# Setting the density of NiPtSi2 (P4mm) by variation of share of Si replaced by Ge

A search was made for the share of Si replaced by Ge that brought the density of NiPtSi2 (P4mm) to 11.55 g/cm³, within 0.08 g/cm³, using calculations with PBEsol in VASP. Runs were possible only at the following settings: 0, 25, 50, 75 and 100 %.

Starting at 25 %, the calculation gave a value of 10.38 g/cm³. This was lower than the target. A single result did not show in which direction to move, so the calculation was repeated at 0 %, which gave 9.96 g/cm³. A linear estimate from the last two runs placed the target near 95 %. The run was made at the closest available setting, 100 %, and gave 11.51 g/cm³. As this was within the tolerance, the search stopped at that point.